Find one of 10 crystals of space group I-4m2 that contain phosphorus whose Young's modulus is 106.3 GPa, within 1.0 GPa. You compute the candidates one after another using PET-MAD-S 1.6 in UPET.

The following table shows, for each candidate, the volume per atom that earlier calculations report.

| candidate | volume per atom (Å³) |
|---|---|
| Al5As4P | 22.430 |
| Ga2InP3 | 21.961 |
| In5As4P | 27.861 |
| In2CuPS2 | 22.638 |
| Ga5As4P | 22.281 |
| Al3As2P | 22.105 |
| Ga2InSb2P | 27.671 |
| Al2GaP3 | 20.432 |
| AlIn2As2P | 25.578 |
| GaIn2As2P | 25.629 |

Among crystals of space group I-4m2 that contain phosphorus, those with a larger volume per atom mostly have a lower Young's modulus in earlier results, and this guides our choice.

You start with Ga2InP3, which gives 107.6 GPa.

The result lies above the target. You move to a larger volume per atom and pick Ga5As4P (22.281 Å³), which yields 103.8 GPa.

That is too low, so the next candidate has a smaller volume per atom: Al3As2P, with 22.105 Å³. It gives 105.7 GPa.

The value is close enough to 106.3 GPa, so this crystal is the answer.